This search varies the shear strain between [11-20] and [0001] for Ga3AsP2 (P3m1). The target band gap is 1.064 eV, within 0.010 eV. Each run is a calculation with PBEsol in VASP 6.6.1. Runs are possible only at 0, +1.5, +3 and +4.5 %.

At +4.5 %, the first run gives 0.957 eV.

The first run used a setting at one end of the range. Its value was too low. Only settings on one side remain. The next run uses +3 %. It gives 1.064 eV.

This matches 1.064 eV within the tolerance. The search stops after two runs.